# Locating a desired elastic constant C44 among crystals of the CsCl type

Which of 14 crystals of the CsCl type comes to an elastic constant C44 of 14 GPa, within 1 GPa? Calculations with CHGNet 0.3.0 in the chgnet package, made one candidate at a time, answer this.

The table below lists the mean nearest-neighbour distance of each candidate, taken from earlier calculations.

| candidate | mean nearest-neighbour distance (Å) |
|---|---|
| LiIn | 2.944 |
| ScRu | 2.781 |
| MgSc | 3.099 |
| YZn | 3.107 |
| CoGe | 2.513 |
| ZrV | 2.882 |
| LaZn | 3.254 |
| LuZn | 3.033 |
| ScPt | 2.862 |
| MnAu | 2.791 |
| AlRh | 2.603 |
| ZnAu | 2.766 |
| LiAg | 2.769 |
| HfPt | 2.884 |

For crystals of the CsCl type, earlier results indicate that the elastic constant C44 is mostly lower where the mean nearest-neighbour distance is larger. I chose the candidates accordingly.

1. I began with MnAu, which gave 29 GPa.
2. As the result was above the target, the next candidate needed a larger mean nearest-neighbour distance. LuZn, with 3.033 Å, gave 14 GPa.

Its value matches the target of 14 GPa within the tolerance, so this is the crystal I was looking for.